At which pressure does the Debye temperature of Cu3Pt (Cu3Au type) reach 325.1 K, within 0.6 K? To answer this I ran calculations with PBEsol in VASP. The calculations can only be carried out at 0, 1.5, 3 and 4.5 GPa, so the answer is limited to these settings.

The first run, at 0 GPa, gave 317.3 K. 1.5 GPa was tried next, because the first run, made at the end of the range of settings, gave a value that was too low and left candidates on one side only. It gave 321.4 K. A linear estimate from the last two runs places the target at about 2.9 GPa. I ran the nearest available setting, 3 GPa, and obtained 325.4 K. With this result the target is met within the tolerance, after three runs.

For completeness, the table below gives every run, in the order in which it was carried out.

```
pressure (GPa)  elastic Debye temperature (K)
0                                       317.3
1.5                                     321.4
3                                       325.4
```